The question is which of 15 tantalum vacancies has a defect formation energy of 2.87 eV, within 0.60 eV. The defect formation energy is calculated with PBE in VASP 6.6.1, one candidate at a time. The outward shift of the neighbours of each candidate, known from earlier calculations, is listed below.

| candidate | crystal structure | defect | mean outward shift of neighbours (Å) |
|---|---|---|---|
| YTaO4 | P2/c | Ta vacancy, cell of 23 atoms | 0.2 |
| Ta3Si5Ge | C2 | Ta vacancy (10-fold site), cell of 26 atoms | -0.1 |
| Ta5NbN6 | Cm | Ta vacancy (site 1 of 4), cell of 23 atoms | 0.1 |
| Ta2NbC3 | Immm | Ta vacancy, cell of 29 atoms | 0.0 |
| TaAsO5 | P4/nmm | Ta vacancy, cell of 27 atoms | 0.0 |
| TaNbO5 | Pm | Ta vacancy, cell of 27 atoms | 0.1 |
| TaAl | P4/mmm | Ta vacancy, cell of 31 atoms | 0.0 |
| Ta2Nb2CN3 | P3m1 | Ta vacancy (next to 3 C and 3 N), cell of 31 atoms | 0.1 |
| TaWSi4 | C2/m | Ta vacancy, cell of 35 atoms | -0.1 |
| Ti2TaNbSi4 | Pmmm | Ta vacancy, cell of 31 atoms | -0.1 |
| TaNbN | P31m | Ta vacancy, cell of 26 atoms | 0.0 |
| TiTaAl3Ag | Amm2 | Ta vacancy, cell of 35 atoms | -0.1 |
| LiTa2AgO6 | R3 | Ta vacancy (site 2 of 2), cell of 39 atoms | 0.2 |
| TaMo3N4 | P-3m1 | Ta vacancy, cell of 31 atoms | 0.0 |
| TaWC | P3m1 | Ta vacancy, cell of 26 atoms | 0.0 |

For tantalum vacancies, earlier results show that a larger outward shift of the neighbours mostly goes with a higher defect formation energy, and this guides the choice.

Starting with the Ta vacancy in LiTa2AgO6, the result is 13.02 eV. Since the result lies above the target, the next candidate should have a smaller outward shift of the neighbours. The choice is the Ta vacancy in TaAsO5 (0.0 Å), giving 18.49 eV. For the Ta vacancy in TaAsO5, the result departs from the target despite the rule of thumb. The outward shift of the neighbours is evidently not the only factor, and the search proceeds. Since the result is too high, the Ta vacancy in Ta3Si5Ge is taken next, with its smaller outward shift of the neighbours of -0.1 Å. It gives 3.00 eV. This crystal matches the target, and the search ends here.